Among 13 crystals of space group Pnma that contain sulfur, a crystal with a density of 5.4 g/cm³, within 0.2 g/cm³, is sought. Each density comes from a PBE calculation in VASP, done one candidate after another.

Below, the known mean atomic mass is given for each candidate.

\begin{tabular}{lr}
\hline
candidate & mean atomic mass (u) \\
\hline
AgAsS & 71.62 \\
NaAgS & 54.31 \\
TiSO5 & 22.85 \\
AgS & 69.97 \\
CaZrS3 & 45.50 \\
AgBiS & 116.30 \\
TaS & 106.50 \\
AuAsS & 101.32 \\
FeS & 43.95 \\
Mg2SnS4 & 42.22 \\
CuAgS & 67.83 \\
CuAsS & 56.84 \\
TaTlS3 & 96.30 \\
\hline
\end{tabular}

The choice is guided by earlier results for crystals of space group Pnma that contain sulfur: those with a higher mean atomic mass mostly have a higher density. For the first candidate, Mg2SnS4, the result is 3.1 g/cm³. Too low. Next comes AgS, whose mean atomic mass is higher at 69.97 u, and it gives 5.3 g/cm³. Here the result falls within the tolerance, identifying this crystal as the one looked for.